In this exercise we ask at which biaxial strain in the (001) plane the density of ZrTiCrN3 (Imm2) reaches 6.333 g/cm³, within 0.005 g/cm³. We answer the question with MACE-MPA-0 calculations in MACE. You are limited to the settings -0.5, 0, +0.5 and +1 %, and no runs can be made at values in between.

We begin with a run at -0.5 %, which gives 6.365 g/cm³. Our current result is too high, and we know that stretching a crystal usually lowers its density. This tells us which side of the range to search, and the next run, with 0 %, gives 6.330 g/cm³. The result is within the accepted tolerance, so we can stop. For an exact value of 6.333 g/cm³, interpolation between the runs gives a setting of about -0.043 %.